### Searching crystals of the Cu3Au type for a target Debye temperature

Our goal is a Debye temperature of 193.46 K, within 9.00 K, among 12 crystals of the Cu3Au type. We run MACE-MPA-0 in MACE 0.3.16 on one candidate at a time. We start from the mean nearest-neighbour distance of each candidate, which earlier calculations provide. The table shows the values.

```
candidate  mean nearest-neighbour distance (Å)
YZr3                                      3.28
Ni3Pt                                     2.58
TaIr3                                     2.78
CaSn3                                     3.38
NiAu3                                     2.85
TaPt3                                     2.82
La3Al                                     3.52
AgPt3                                     2.82
ZnNi3                                     2.53
CuPt3                                     2.75
AuPt3                                     2.84
GaPt3                                     2.79
```

The choice is guided by what earlier results show for crystals of the Cu3Au type: where the mean nearest-neighbour distance is larger, the Debye temperature is mostly lower.

We start with ZnNi3, which gives 410.55 K.

Too high. We pick CaSn3, whose mean nearest-neighbour distance is larger at 3.38 Å, and obtain 189.91 K.

This crystal meets the target of 193.46 K within the tolerance, so we stop after two runs.